The target is a density of 7.29 g/cm³ ± 0.01 g/cm³ for HfVO4 (Cmmm). The pressure is varied, and each setting is evaluated with PET-OMat-S in UPET. Calculations are available only at 0, 2, 4 and 8 GPa.

Starting at 4 GPa gave 7.17 g/cm³.

As the result is too low and pressure raises the density, the search was moved accordingly. With 8 GPa, 7.29 g/cm³ was obtained.

This lies within the tolerance, and the search was completed.